## Search among crystals of space group Pm for a target band gap

Goal: find among 10 crystals of space group Pm a crystal whose band gap is 1.976 eV, within 0.200 eV. Each candidate was calculated separately with PBE in CP2K. We did not relax the structures again. They had been relaxed earlier with PBEsol.

For each candidate, the mean atomic mass was known beforehand:

| candidate | mean atomic mass (u) |
|---|---|
| MgZn3Te4 | 91 |
| BaSrTi2O6 | 42 |
| Al5B3N8 | 17 |
| CrW2Mo5N8 | 63 |
| ZrSi3O8 | 25 |
| ZrGe3O8 | 36 |
| Hf2TiCo3SiGe2 | 84 |
| Ta2NbVO10 | 48 |
| Al3InO6 | 29 |
| NiPt7Si5Ge3 | 111 |

Among crystals of space group Pm, a higher mean atomic mass had mostly gone with a smaller band gap in earlier results, and we chose candidates accordingly. The first candidate was Hf2TiCo3SiGe2, and its band gap came out as 0.000 eV. This was too low, so a crystal with a lower mean atomic mass came next: BaSrTi2O6, whose mean atomic mass is 42 u. It gave 1.979 eV. This was the crystal we were looking for, so the search ended after two runs.